I want to find, among 10 crystals that contain rhodium, one with a net spin moment per atom of 1.18 μB, within 0.09 μB. I compute the candidates one after another with PBE+U in VASP. From earlier calculations I already have the volume per atom for every candidate:

```
candidate              volume per atom (Å³)
EuCoRh8Si2 (I4_1/amd)                 15.22
EuTl2RhSi2 (Imma)                     24.52
Gd2RhSi3 (P6_3/mmc)                   19.64
NaVRhO4 (Pnma)                        10.69
Ba3MnRh2O9 (P6_3/mmc)                 14.05
Ca6Co3RhO12 (R-3)                     11.96
Eu3Rh2Si2 (Pbcm)                      23.07
EuTlRh (Pnma)                         24.43
V2RhMoO8 (C2/m)                       12.43
Gd3Zn8Rh3 (Immm)                      18.25
```

I guide the choice by a trend seen in earlier results for crystals that contain rhodium: those with a larger volume per atom mostly have a larger net spin moment per atom.

I begin with Ba3MnRh2O9 and obtain a net spin moment per atom of 0.00 μB.

Too low. The next candidate has a larger volume per atom: Gd2RhSi3 (19.64 Å³). The result is 0.00 μB.

The last value is too low. I continue with EuTl2RhSi2, whose volume per atom of 24.52 Å³ is larger, and get 1.23 μB.

That matches the target of 1.18 μB within the tolerance, and I stop after three runs.